**Sifting through crystals of space group I4/mmm in pursuit of a given basal-plane product of resistivity and mean free path**

Calculations with PBEsol in GPAW, made one candidate at a time, are used to find which of 11 crystals of space group I4/mmm reaches a basal-plane product of resistivity and mean free path of 8.00 ×10⁻¹⁶ Ω m², within 0.40 ×10⁻¹⁶ Ω m². The volume per atom of every candidate is known from earlier calculations and is listed here.

| candidate | volume per atom (Å³) |
|---|---|
| V2Ga | 13.597 |
| Hf2Cu | 18.168 |
| Hf2Ag | 19.951 |
| TaMo2 | 16.011 |
| LuAu2 | 19.410 |
| Au2Pd | 16.482 |
| LaC2 | 16.455 |
| ScAg2 | 17.979 |
| Ta2CuRu | 15.006 |
| Hf2Au | 19.910 |
| BaRh2As2 | 20.887 |

Looking at earlier results for crystals of space group I4/mmm, a larger volume per atom generally comes with a larger basal-plane product of resistivity and mean free path. This trend, limited to crystals of space group I4/mmm, shapes the search. The first candidate is Hf2Cu, with a basal-plane product of resistivity and mean free path of 15.21 ×10⁻¹⁶ Ω m². The last result is too high. Going to a smaller volume per atom means Ta2CuRu, with 15.006 Å³, and its result is 8.07 ×10⁻¹⁶ Ω m². This crystal is the one the search set out to find.